At which strain along [100] under uniaxial stress does the volume per atom of HfNiSi2 (Pmn2_1) come to 14.181 Å³, within 0.005 Å³? We answer this with PBE calculations in VASP. Runs are possible only at -1.5, -0.75, 0, +0.75 and +1.5 %.

We start at 0 % and obtain 14.224 Å³. It is known that stretching a crystal usually gives it more volume. With the value too high, the next setting is -1.5 %, and it gives 14.179 Å³. This is close enough to the target, and the search ends after two runs. By interpolation, the value would be exactly 14.181 Å³ at about -1.433 %.